The aim is to find the biaxial strain in the (0001) plane that brings the mean nearest-neighbour distance of La2O3 (P-3m1) to 2.4176 Å within 0.0020 Å. We calculate this with PET-OMat-S+D3(BJ) in UPET 0.3.1. We compute this quantity only at -2.4, -1.6, -0.8 and 0 %.

We start at 0 % and obtain 2.4288 Å. The value so far is too high. Since stretching a crystal usually moves its atoms apart, the next run uses −1.6 %, which gives 2.4050 Å. A straight line through the last two runs reaches the target at about −0.75 %. The nearest available setting, −0.8 %, gives 2.4164 Å. With this value inside the tolerance around the target of 2.4176 Å, the search concludes.